Locating the wanted density of states near the Fermi level among films that contain scandium

Goal: a density of states near the Fermi level of 0.69 states/eV per atom, within 0.03 states/eV per atom, among 13 films that contain scandium. One candidate per run, calculated with PBE in VASP. The following mean nearest-neighbour distances come from earlier calculations on the candidates.

```
candidate,crystal structure,film,mean nearest-neighbour distance (Å)
ScPt3(111),–,"9 Å, Sc at the surface",2.784
ScCoSi(010),Pnma,6.0 Å,2.405
ScAg(110),CsCl type,7.3 Å,2.904
ScBN2(001),C2/m,4.9 Å,1.663
ScGa(110),CsCl type,4.7 Å,2.922
ScCuP2(100),P4/nmm,3.6 Å,2.365
ScTiN2(010),Pmmn,6.6 Å,2.120
ScTiRu2(110),–,"9 Å, Ti at the surface",2.611
ScAuGe(100),P4/nmm,7.1 Å,2.722
ScVC2(11-20),R-3m,6.1 Å,1.987
GdScSb2(001),–,"12 Å, Gd at the surface",2.955
Sc2Pt3Si2(010),Pbam,4.4 Å,2.535
ScInCu2(110),Heusler,6.8 Å,2.761
```

Among films that contain scandium, earlier results show that a larger mean nearest-neighbour distance mostly goes with a higher density of states near the Fermi level. This guides the choice of candidates.

Run 1: ScPt3(111), giving 0.97 states/eV per atom.

This is too high, so the next candidate has a smaller mean nearest-neighbour distance: ScCoSi(010), with 2.405 Å. It gives 0.72 states/eV per atom.

With this crystal the target 0.69 states/eV per atom is met, and the search ends after two runs.